The aim of this search is to find the biaxial strain in the (100) plane at which the in-plane stress of Ta2O5 (Pmmn) reaches 4.95 GPa, within 0.60 GPa. Each run is a CHGNet 0.3.0+D3(BJ) calculation in the chgnet package. Runs are available only at the following settings: -2, -1, +1 and +2 %.

The search starts at -1 %, where the result is -2.59 GPa. The next setting follows from the fact that more stretching needs more tensile stress. Since the value so far is too low, the run is made at +2 %, and the result is 5.23 GPa. With this result inside the tolerance, the workflow stops, having used two runs in total. Interpolating the results gives about +1.89 % as the setting where exactly 4.95 GPa would be reached.